**Finding a crystal with a set minimum direct gap among crystals that contain indium**

Of 13 crystals that contain indium, we looked for one with a minimum direct gap of 0.52 eV to within 0.10 eV, calculating the minimum direct gap with MS2 in VASP for one candidate at a time. The geometries used here came from an earlier relaxation with PBEsol. The table gives the mean atomic mass of each candidate, known in advance.

| candidate | mean atomic mass (u) |
|---|---|
| AlIn3SbP3 (R3m) | 73.3 |
| AlInO3 (Cm) | 38.0 |
| Al3In2As5 (Imm2) | 68.5 |
| Sc2In2BN5 (Cm) | 40.0 |
| Al2GaIn3As3P3 (Cm) | 65.5 |
| Al3InB2N6 (P1) | 25.1 |
| RbBaInP2 (P-4m2) | 79.9 |
| GaIn3P4 (Amm2) | 67.3 |
| Al7InN8 (P4/mmm) | 26.0 |
| AlGaIn2N4 (P3m1) | 47.8 |
| InAgO2 (R-3m) | 63.7 |
| Sc3AlInN5 (I4mm) | 34.7 |
| Al2GaInP4 (R3m) | 45.3 |

We relied on a trend seen earlier for crystals that contain indium, where those with a higher mean atomic mass mostly had a smaller minimum direct gap.

For the first candidate, InAgO2, the minimum direct gap came out as 1.30 eV. To bring the value down, we picked AlIn3SbP3, with a higher mean atomic mass of 73.3 u, and obtained 0.64 eV. From a straight line through the two latest results, the target lay near a mean atomic mass of 75.0 u. We took RbBaInP2, at 79.9 u, and obtained 0.58 eV. RbBaInP2 met the target with 0.58 eV, after three runs.